At which share of O replaced by S does the mean nearest-neighbour distance of W2MoO9 (Cmmm) come to 2.14 Å, within 0.02 Å? We answer this with PBE runs in CP2K. We can run the calculations only at 0, 33.3, 66.7, 88.9 and 100 %.

We begin with 88.9 %, which yields 2.29 Å.

Above target, direction unknown. Second run at 100 %: 2.34 Å.

Drawing a straight line through the last two points puts the target near 56 %. At 66.7 %, the nearest option, we obtain 2.13 Å.

This meets the target of 2.14 Å, so no further runs are needed.

Here are the runs from this entry, in the order they ran.

| share replaced (%) | mean nearest-neighbour distance (Å) |
|---|---|
| 88.9 | 2.29 |
| 100 | 2.34 |
| 66.7 | 2.13 |